The aim is to find the biaxial strain in the plane normal to [001] at which the shortest interatomic distance of SiC (P6_3mc) reaches 1.869 Å, within 0.001 Å. Calculations with PBE in the unnamed code answer this. Runs were possible only at the settings -4.99, -4.49, -1.66, -1.54, -0.9 and 0 %.

The starting point is -4.99 %. It gives 1.826 Å.

The value obtained so far is too low. Since stretching a crystal usually moves its atoms apart, the search moves to -1.66 %. This run gives 1.870 Å. The result falls within the tolerance. In total, the search took two runs.